At what pressure does AgW3 (Cmmm) reach a mean nearest-neighbour distance of 2.699 Å, to within 0.001 Å? Calculations with PBEsol in GPAW 26.7.0 answer this. The set of possible runs is fixed: 0, 1.5, 3 and 4.5 GPa.

The search begins with a run at 0 GPa, giving 2.710 Å. As pressure usually brings the atoms closer together, and the result so far is too high, 3 GPa is tried next. It yields 2.699 Å. The result lies within the tolerance, which ends the search after two runs.